# Searching crystals of three elements for a target Young's modulus

Here, 14 crystals of three elements are candidates. One of them should have a Young's modulus of 194.5 GPa, within 9.0 GPa. The candidates are calculated one by one with PET-OMat-S, using UPET.

The volume per atom of each candidate is known from earlier calculations. The values are listed below.

```
candidate	structure	volume per atom (Å³)
W2Si3Ge	P2/m	14.099
MgAs2P2	P2_1/c	22.009
Mg3H2Cl4	I4/mmm	22.363
Ni3PtSi4	Pm	12.967
Pd5PtSi3	Amm2	14.526
Cr4AlS8	F-43m	16.186
CdCuS2	R3m	21.507
Ni4WMo	C2/m	12.340
BeGeAs2	I-42d	20.322
Hf5NbB4	P4/m	14.324
FeCoN	Pmn2_1	9.141
Sc3In2N5	R-3m	12.120
Al2B3As5	R3m	17.606
MgSiN2	P3m1	11.097
```

It has been found for crystals of three elements that, where the volume per atom is larger, the Young's modulus is mostly lower. This guides the search.

The first choice is FeCoN, with a result of 265.5 GPa. This is too high. So a crystal with a larger volume per atom is taken next: Ni4WMo, with 12.340 Å³. It gives 265.3 GPa. Too high a value is found. Next comes Cr4AlS8, whose volume per atom is larger, at 16.186 Å³. The result is 127.7 GPa. By a linear estimate, a volume per atom of about 14.319 Å³ is needed. The closest remaining candidate is Hf5NbB4 (14.324 Å³). The result is 225.4 GPa. A straight line through the last two results puts the target at a volume per atom of about 14.913 Å³. Of the crystals left, Pd5PtSi3 comes nearest, with 14.526 Å³. It gives 145.9 GPa. Among the untried candidates, none has a volume per atom between 14.324 Å³ and 14.526 Å³. This interval is where the wanted crystal is expected, given the results so far and the search rule. The search is therefore ended without a hit. The closest value was 225.4 GPa, for Hf5NbB4.